This search covers 14 crystals of four elements. We seek a maximum zone-centre phonon frequency without LO shift of 684 cm⁻¹ within 20 cm⁻¹. Each candidate is calculated in turn with r2SCAN in the unnamed code. The table lists the volume per atom of each candidate, taken from earlier calculations.

```json
[
  {"candidate": "LuGa2InO6 (P-3m1)", "volume per atom (Å³)": 11.70},
  {"candidate": "MgCd2HgSe4 (I-42m)", "volume per atom (Å³)": 28.33},
  {"candidate": "TiMoSi2Ge2 (F222)", "volume per atom (Å³)": 14.58},
  {"candidate": "HfSiGe2O8 (Pmmm)", "volume per atom (Å³)": 9.86},
  {"candidate": "Cu2GePbS4 (I-4)", "volume per atom (Å³)": 21.75},
  {"candidate": "MgZnCdTe3 (P3m1)", "volume per atom (Å³)": 32.49},
  {"candidate": "Be2InCuS4 (I-42m)", "volume per atom (Å³)": 17.61},
  {"candidate": "Cs2YAgF6 (Fm-3m)", "volume per atom (Å³)": 19.61},
  {"candidate": "Ga3InAs2N2 (P3m1)", "volume per atom (Å³)": 17.75},
  {"candidate": "ZnCdTeSe (Pmm2)", "volume per atom (Å³)": 28.64},
  {"candidate": "Zn2Cd3Hg3Se8 (Cmm2)", "volume per atom (Å³)": 27.43},
  {"candidate": "AlGaInAs3 (P3m1)", "volume per atom (Å³)": 24.64},
  {"candidate": "AlGa2In2Sb5 (R3m)", "volume per atom (Å³)": 31.51},
  {"candidate": "HfTi2C2N (P-3m1)", "volume per atom (Å³)": 10.70}
]
```

Among crystals of four elements, those with a larger volume per atom mostly have a lower maximum zone-centre phonon frequency without LO shift, according to earlier results. The search uses this trend.

The search begins with AlGa2In2Sb5, which gives 317 cm⁻¹.

Since this is too low, a crystal with a smaller volume per atom is taken next: Ga3InAs2N2, with a volume per atom of 17.75 Å³, which gives 614 cm⁻¹.

By a straight line through the last two points, the target lies near a volume per atom of 14.51 Å³. We take TiMoSi2Ge2, with 14.58 Å³, and obtain 375 cm⁻¹.

Against expectation, TiMoSi2Ge2 moved the result away from the target. Volume per atom is only part of the picture. The search continues. Since the value is too low, we try HfSiGe2O8. Its volume per atom of 9.86 Å³ is smaller. The result is 932 cm⁻¹.

A straight line through the last two results puts the target at a volume per atom of about 11.96 Å³. Of the remaining candidates, LuGa2InO6 comes nearest, at 11.70 Å³. It gives 698 cm⁻¹.

The result is close enough to 684 cm⁻¹, so this is the crystal looked for.